Tuning the density of Hf3TiN4 (Cmmm) by biaxial strain in the (100) plane

Goal: find the biaxial strain in the (100) plane at which the density of Hf3TiN4 (Cmmm) equals 11.973 g/cm³ to within 0.030 g/cm³. Method: MACE-MPA-0 calculations in MACE. Only the following settings can be used in a run: -2, -1, 0, +1 and +2 %.

Run 1 is at -2 % and gives 12.103 g/cm³. The next run uses -1 % and gives 11.963 g/cm³. This choice follows from two facts: the value so far is too high, and stretching a crystal usually lowers its density. This is within the tolerance, so the search ends. Interpolated between the runs, the setting that gives exactly 11.973 g/cm³ is about -1.07 %.